The question is which of 15 films that contain hafnium has a work function of 3.80 eV, within 0.06 eV. The work function is calculated for one candidate at a time with PBEsol in VASP 6.6.1. Values of the mean nearest-neighbour distance from earlier calculations are available for all candidates and are collected below.

| candidate | crystal structure | film | mean nearest-neighbour distance (Å) |
|---|---|---|---|
| HfTiCN(110) | P4/mmm | 6.7 Å | 2.14 |
| HfTi2Si3(100) | – | 11 Å, Hf at the surface | 2.65 |
| Hf2TiN3(001) | Immm | 4.7 Å | 2.14 |
| ZrHf(10-10) | R-3m | 3.6 Å | 2.91 |
| HfTi2N2O(110) | I4mm | 4.3 Å | 2.10 |
| Hf2Ta3C5(110) | – | 8 Å, Hf at the surface | 2.16 |
| Hf2TiSi3(100) | – | 10 Å, Ti at the surface | 2.53 |
| HfWO4(010) | – | 10 Å, O at the surface | 1.98 |
| Zr2HfCN2(010) | Imm2 | 4.6 Å | 2.20 |
| HfTiSi3Ge(100) | C2 | 4.3 Å | 2.47 |
| Hf2Ag(001) | I4/mmm | 11.8 Å | 2.95 |
| LiHf3Ge2(101) | – | 8 Å, Li at the surface | 2.69 |
| Hf3ZnGe2(101) | – | 8 Å, Zn at the surface | 2.68 |
| HfSnSe4(001) | I4_1/a | 6.9 Å | 2.62 |
| HfNbCN(11-20) | P3m1 | 4.6 Å | 2.06 |

The choice of the next candidate is guided by earlier results for films that contain hafnium, in which a larger mean nearest-neighbour distance is mostly accompanied by a larger work function.

The search starts with Hf2TiN3(001), for which the calculation gives 3.65 eV.

As the value is too low, a candidate with a larger mean nearest-neighbour distance is selected, namely Zr2HfCN2(010), with 2.20 Å. Its result is 2.47 eV.

The result for Zr2HfCN2(010) moved away from the target, contrary to the rule of thumb, which shows that the mean nearest-neighbour distance is not the only factor. The search continues. Since the value falls short of the target, the next candidate should have a larger mean nearest-neighbour distance. The calculation for LiHf3Ge2(101), whose mean nearest-neighbour distance is 2.69 Å, gives 3.81 eV.

This crystal is therefore the one sought, and the search ends here.